Biaxial strain in its plane and the film height of NiPtO4 (single layer): locating a target value

We want the film height of NiPtO4 (single layer) to be 1.876 Å, within 0.007 Å. The question is which biaxial strain in its plane gives this. Calculations with PBE in CP2K answer it. Calculations are available only at 0, +1, +2 and +4 %.

The first run is at 0 %. It gives 1.943 Å.

The first run used a setting at one end of the range, and its value is too high. Only settings on one side remain. The next run uses +1 %. It gives 1.906 Å.

A straight line through the last two runs reaches the target at about +1.8 %. The nearest setting available is +2 %. It gives 1.871 Å.

The result lies within the tolerance. We are done after three runs.